Setting the birefringence of ZnS (zinc blende) through the choice of strain along [111] under uniaxial stress

The task is to find the strain along [111] under uniaxial stress that puts the birefringence of ZnS (zinc blende) at 0.001, with a tolerance of 0.002. We calculate with PBEsol, using VASP. The available settings are -2, -1, 0 and +1 %. There are no runs at any other setting.

First run, at -2 %: -0.026. Too low at an extreme setting means the search can only move one way. The next run uses -1 % and returns -0.014. On a straight line through the last two results, the target sits at about +0.2 %. At 0 %, the nearest setting, we get 0.000. That is within the tolerance, so the search stops here.